## How the strain along [1-100] under uniaxial stress was adjusted to set the minimum direct gap of AlIn2As3 (P3m1)

The task was to find the strain along [1-100] under uniaxial stress that brought the minimum direct gap of AlIn2As3 (P3m1) to 0.15 eV, within 0.01 eV. Each run was a PBE+D3(BJ) calculation done in Quantum ESPRESSO. The structures used here came from an earlier relaxation with PBEsol. We could only run calculations at -3, -2, -1 and 0 %, so we limited the search to these settings.

Our first run was at -1 %. It gave 0.22 eV. The value was above the target, but a single run did not show the direction to move in. We tried -3 % next and got 0.15 eV. This met the target of 0.15 eV within the tolerance, so we stopped.